**Finding the biaxial strain in the (0001) plane that gives Ta2W3N5 (P-6m2) a chosen mean nearest-neighbour distance**

Using PET-OMAD-S in UPET, we look for the biaxial strain in the (0001) plane at which Ta2W3N5 (P-6m2) has a mean nearest-neighbour distance of 2.194 Å, give or take 0.001 Å. The workflow can run calculations only at 0, +0.8, +1.6 and +2.4 %.

Our first setting is 0 %. The result is 2.188 Å. The next run uses +1.6 %. It was chosen because the value so far is too low and because stretching a crystal usually moves its atoms apart. The result is 2.199 Å. The linear estimate from the last two runs is about +0.87 %, so the next run is at +0.8 %, the nearest available setting. It gives 2.194 Å. That is close enough to 2.194 Å to fall within the tolerance, and the search stops after three runs.